Search for a target band gap among crystals of three elements

Calculations with r2SCANh in VASP, made for one candidate at a time, are used to identify which of 9 crystals of three elements has a band gap of 8.20 eV, within 0.30 eV. Structural relaxation preceded the calculations and was carried out with HSE06.

For all candidates, the mean atomic mass is known already, as listed here.

```
candidate,structure,mean atomic mass (u)
BaGeF6,R-3m,40.5
InAgO2,R-3m,63.7
Cd4SeS3,Cm,78.1
CdCu2I4,I-42m,106.7
MgPbP2,I-42d,73.4
MgAs3P,Pc,56.0
GePb3Te4,R3m,150.6
BaSnF6,R-3m,46.3
BaSiF6,R-3m,34.9
```

Previous results show a trend within crystals of three elements: a higher mean atomic mass mostly goes with a smaller band gap. The search uses this to choose.

First in line is Cd4SeS3. Its calculated band gap is 1.94 eV. Because the last result is too low, BaGeF6 is chosen next for its lower mean atomic mass, 40.5 u. It yields 8.11 eV. The result matches the target of 8.20 eV within the tolerance, so this is the crystal that was looked for.